Goal: find the biaxial strain in the (001) plane at which SrNbO3 (cubic perovskite) has a mean nearest-neighbour distance of 2.2198 Å (±0.0020 Å). All runs used PET-OMat-S in UPET 0.3.1. Runs are only available at -2.4, -1.2, 0, +1.2 and +2.4 %.

Starting at 0 %: 2.2140 Å.

So far the result is too low. Because stretching a crystal usually moves its atoms apart, the setting moves to +2.4 %, which gives 2.2271 Å.

A straight line through the last two runs reaches the target at about +1.1 %. The nearest available setting is +1.2 %, which gives 2.2197 Å.

This is within the tolerance, and the search is done.